We seek, among 8 crystals that contain cobalt, one whose transverse speed of sound is 3.1 km/s within 0.1 km/s, calculating the transverse speed of sound of one candidate at a time with SevenNet-l3i5 in SevenNet. Already available for all candidates is the mean atomic mass:

| candidate | mean atomic mass (u) |
|---|---|
| Co3Cu2 (C2/m) | 60.78 |
| FeCoNiPt (Pmmm) | 92.14 |
| TiCo6Si6 (P6/mmm) | 43.84 |
| CoNiPt4 (P4/mmm) | 149.66 |
| Co3Pd (Imm2) | 70.80 |
| Co3Cu5 (P-6m2) | 61.82 |
| Co5B2 (C2/c) | 45.18 |
| TiCoIr (Imma) | 99.67 |

Trend for crystals that contain cobalt from earlier results: higher mean atomic mass, mostly lower transverse speed of sound. The candidates are chosen accordingly. First candidate: Co3Pd, with a transverse speed of sound of 2.5 km/s. Too low. Next candidate, lower in mean atomic mass: TiCo6Si6 (43.84 u), with 3.8 km/s. A straight line through the last two results puts the target at a mean atomic mass of about 58.36 u. Nearest among those left: Co3Cu2 (60.78 u), which gives 2.9 km/s. The result falls short of the target. Next: Co5B2, whose mean atomic mass is lower (45.18 u). Result: 3.1 km/s. This crystal is the one sought, and the search ends.